One candidate at a time, the mean nearest-neighbour distance of 10 crystals of space group I4/m is calculated with r2SCAN in VASP 6.6.1 until one comes to 2.0936 Å, within 0.0040 Å.

For all candidates, the mean atomic mass is known beforehand:

```
candidate,mean atomic mass (u)
NbSnPb2O6,72.20
Nb4N5,49.07
Ba2NbSnO6,58.23
Sr2NbSnO6,48.29
Sr2ScNbO6,40.91
Ti4CrN5,31.35
Ga2InAgS4,61.30
Sr2CaWO6,49.52
Sr2HfPbO6,65.69
Ca2NbSnO6,38.78
```

The choice follows a trend seen in earlier results for crystals of space group I4/m: where the mean atomic mass is higher, the mean nearest-neighbour distance is mostly larger.

Starting with Ca2NbSnO6 gives a mean nearest-neighbour distance of 2.1124 Å. To bring the value down, Ti4CrN5 is taken next, with a lower mean atomic mass of 31.35 u. It gives 2.0934 Å. It matches the target of 2.0936 Å. Search complete after two runs.